The question for Si2GeCO8 (P3) is this: at which pressure does its density come to 2.635 g/cm³, within 0.020 g/cm³? Calculations with PBE in VASP will tell us. In answering this, we are restricted to the settings at which a run can be made, namely 0, 5, 10 and 15 GPa.

At 15 GPa, the first calculation gives a value of 3.100 g/cm³.

To correct a value that is too high, we use the fact that pressure raises the density. It points to 10 GPa as the next setting, for which we find 2.979 g/cm³.

The straight line through the two most recent runs crosses the target at about -4.2 GPa. Taking the closest available setting, 0 GPa, we find 2.642 g/cm³.

The result therefore lies close enough to the target of 2.635 g/cm³, and we stop after three runs.